Calculations with VASP 6.6.1 at the PBEsol level were used to find the share of Pd replaced by Ru for which the density of states near the Fermi level of Pd (fcc) lies within 0.02 states/eV per atom of 1.51 states/eV per atom. Only a fixed set of settings could be run, namely 25, 50, 75 and 100 %.

A first run at 50 % resulted in 1.40 states/eV per atom. The value was too low. Since one run alone does not indicate the direction, a second run followed at 75 %, giving 1.18 states/eV per atom.

The last step went the wrong way, so I moved to 25 %, on the other side, which gave 1.51 states/eV per atom. This falls within the tolerance, and the search was complete.

I list the runs here in the order in which they were performed.

| share replaced (%) | DOS within 0.4 eV of the Fermi level (states/eV per atom) |
|---|---|
| 50 | 1.40 |
| 75 | 1.18 |
| 25 | 1.51 |